# Selecting from crystals that contain oxygen by band gap

The target is a band gap of 7.2 eV, within 0.3 eV, among 14 crystals that contain oxygen. Each candidate is calculated separately with PBE0 in the unnamed plane-wave code. Earlier calculations give the volume per atom of each candidate:

\begin{tabular}{lrr}
\hline
candidate & structure & volume per atom (Å³) \\
\hline
SiO2 & P6\_422 & 13.7 \\
SnO & rock salt & 16.3 \\
ZrO2 & Pca2\_1 & 11.3 \\
SiO2 & P3\_121 & 12.6 \\
Mg3SnO & Pm-3m & 16.4 \\
SiO2 & P4\_2/nmc & 10.9 \\
BaZrO3 & cubic perovskite & 14.7 \\
Mg2SO & P3m1 & 16.9 \\
CaO & rock salt & 13.8 \\
SiO2 & I-42d & 15.0 \\
SiO2 & P4\_12\_12 & 14.3 \\
Gd2O3 & P-3m1 & 14.2 \\
SiO2 & P3\_221 & 12.6 \\
HfO2 & P4\_2/nmc & 11.1 \\
\hline
\end{tabular}

The choice is guided by earlier results for crystals that contain oxygen: where the volume per atom is larger, values of band gap are mostly lower. First comes Mg3SnO, which gives 1.1 eV. The value is too low, so ZrO2 is tried next for its smaller volume per atom of 11.3 Å³. It gives 6.3 eV. That is too low, so a crystal with a smaller volume per atom comes next: SiO2 (P4_2/nmc), with 10.9 Å³. It gives 7.9 eV. A straight line through the last two results puts the target at a volume per atom of about 11.1 Å³. Of the crystals left, HfO2 comes nearest (11.1 Å³), and it gives 7.1 eV. This is the crystal that was looked for, and the search ends.